### Adjusting shear strain between [11-20] and [0001] to reach a target mean nearest-neighbour distance in Sr3ZrTi2O9 (P-3m1)

Target for this search: a mean nearest-neighbour distance of 2.111 Å for Sr3ZrTi2O9 (P-3m1), within 0.001 Å, set by choosing the shear strain between [11-20] and [0001]. The runs are done with WC in SIESTA. We can run the calculations at 0, +0.75, +1.5 and +2.25 %, and at no other settings.

Starting at +1.5 %, the calculation gives 2.114 Å. Next comes +0.75 %, because the value is too high and one run alone does not tell which way to go. This gives 2.117 Å.

Following a linear estimate from the last two results, the target lies near +2.25 %, so the next run is at +2.25 %. It gives 2.111 Å. Here the result falls within the tolerance around the target 2.111 Å, and the search ends.

Below, the runs described in this report are given in the order in which they were performed.

| strain (%) | mean nearest-neighbour distance (Å) |
|---|---|
| 1.5 | 2.114 |
| 0.75 | 2.117 |
| 2.25 | 2.111 |